The question addressed is at which pressure the density of WO3 (P6/mmm) reaches 6.43 g/cm³, within 0.01 g/cm³. This is answered by PBEsol calculations in VASP 6.6.1. Runs are possible at 0, 1.5, 3 and 6 GPa and at no other settings.

A first run was made at 0 GPa, giving 6.38 g/cm³.

The result so far is too low. Given that pressure raises the density, the appropriate next setting is 3 GPa, and the value obtained with it is 6.48 g/cm³.

A linear estimate from the last two runs places the target near 1.5 GPa. The closest available setting is 1.5 GPa, where 6.43 g/cm³ was obtained.

The value is accepted, since it falls within the tolerance of the target. The search ends after three runs.

The runs reported so far are collected in the following table, in the order in which they were made.

| pressure (GPa) | density (g/cm³) |
|---|---|
| 0 | 6.38 |
| 3 | 6.48 |
| 1.5 | 6.43 |